**Matching a desired effective electron mass within a set of crystals that contain magnesium**

This section shows how to search a set of 13 crystals that contain magnesium for an effective electron mass of 1.15 mₑ, within 0.02 mₑ. The effective electron mass of each candidate is calculated in turn with PBEsol in GPAW 26.7.0. Before these calculations were made, the structures were relaxed with PBE.

Before we begin, it is helpful to see the band gap of each candidate. The values in the table come from earlier calculations.

\begin{tabular}{lr}
\hline
candidate & band gap (eV) \\
\hline
MgZn3Se4 (P3m1) & 1.2 \\
Mg2ZnCdTe4 (P1) & 1.2 \\
MgCd2HgSe4 (Pmm2) & 0.4 \\
MgCO3 (R-3c) & 4.9 \\
MgGa2Se4 (I-42m) & 1.0 \\
BaSrMg4Bi4 (P-3m1) & 0.4 \\
Mg2TiSnO6 (P4mm) & 2.4 \\
Mg4ZnO5 (I4/m) & 3.1 \\
Mg2SiGeO6 (R3) & 4.2 \\
MgCdGe2O6 (R3) & 2.1 \\
MgZn2CdSe4 (P-42m) & 1.1 \\
MgPb2SeS2 (P3m1) & 0.5 \\
MgZnIn4O8 (F-43m) & 1.4 \\
\hline
\end{tabular}

It helps to know a trend seen in earlier results for crystals that contain magnesium: a larger band gap usually comes with a larger effective electron mass. We rely on this trend when picking candidates.

The first candidate is MgCd2HgSe4, with a calculated effective electron mass of 0.05 mₑ. Since the value is too low, the next candidate should have a larger band gap. We take MgCO3 (4.9 eV) and find 1.14 mₑ. This crystal therefore meets the target of 1.15 mₑ, and the search is complete. It took two runs.